Searching crystals that contain oxygen for a given minimum direct gap

This search runs through 10 crystals that contain oxygen one by one. It stops at a minimum direct gap of 3.672 eV, within 0.070 eV. All calculations use TASK in GPAW 26.7.0. The geometries are rev-vdW-DF2-relaxed. The table below gives the known mean atomic mass of each candidate.

```
candidate	mean atomic mass (u)
SrSnO2 (P4mm)	60
Sb2TeO2 (R3m)	81
Y2Ge2O5 (P-3m1)	45
Bi2TeO2 (R3m)	116
MgSnO2 (P4mm)	44
ZnGeO2 (Cmc2_1)	43
GeSnO2 (Cm)	56
WMo3O8 (P-6m2)	50
BaSnO2 (P4mm)	72
GeSnO2 (Cmc2_1)	56
```

Among crystals that contain oxygen, a higher mean atomic mass mostly goes with a smaller minimum direct gap. Earlier results show this. The choice of candidate follows it. The first candidate is GeSnO2 (Cmc2_1). Its minimum direct gap comes out at 3.164 eV. Too low. MgSnO2, with a lower mean atomic mass of 44 u, comes next. It yields 3.707 eV. This is the crystal that was looked for. The search took two runs.